Tuning the lattice parameter a of TaCo2Ir (P4/mmm) through the pressure

The question addressed by these PBEsol calculations in CP2K is at which pressure the lattice parameter a of TaCo2Ir (P4/mmm) equals 3.669 Å, within a tolerance of 0.003 Å. Only the settings 0, 5, 10 and 15 GPa were available for the runs.

The first run, at 0 GPa, gives 3.721 Å. At this point the result is too high. It is known that pressure usually shortens the lattice parameters. This points the search toward 5 GPa, where the value is 3.702 Å. A straight line through the last two runs reaches the target at about 13.7 GPa. The nearest available setting is 15 GPa, which gives 3.668 Å. Since this falls within the tolerance, the search is finished.